**A target elastic constant C44 among crystals that contain iodine**

The goal is to find, among 11 crystals that contain iodine, a crystal whose elastic constant C44 is 11.93 GPa to within 0.50 GPa. The elastic constant C44 was computed with SevenNet-0+D3(BJ) in SevenNet 0.13.0, candidate by candidate. These are the formation energy values from earlier calculations, one per candidate:

```
candidate                  formation energy (eV/atom)
SrZrI2O2 (P4mm)                                -2.582
Zn2PI (R3m)                                    -0.365
ZrPbI2O2 (P4mm)                                -1.920
BaZrI2O2 (P4mm)                                -2.503
Hg3PIO4 (P2_13)                                -1.157
CaZrI2O2 (P4mm)                                -2.610
CsSnI3 (cubic perovskite)                      -1.247
CsSrI3 (cubic perovskite)                      -1.926
CsPbI3 (cubic perovskite)                      -1.271
CsBaI3 (cubic perovskite)                      -1.926
Li6PIO5 (F-43m)                                -2.210
```

The earlier results for crystals that contain iodine point to a trend: a higher formation energy mostly goes along with a lower elastic constant C44. That's what guides the choice here.

CsPbI3 comes first, at 1.88 GPa. The value falls short, so the search moves to a lower formation energy. Li6PIO5, with -2.210 eV/atom, comes out at 30.75 GPa. Since the result is above the target, I picked a crystal with a higher formation energy, ZrPbI2O2 with -1.920 eV/atom, and got 12.22 GPa. This crystal fits 11.93 GPa, which means the search is over after three runs.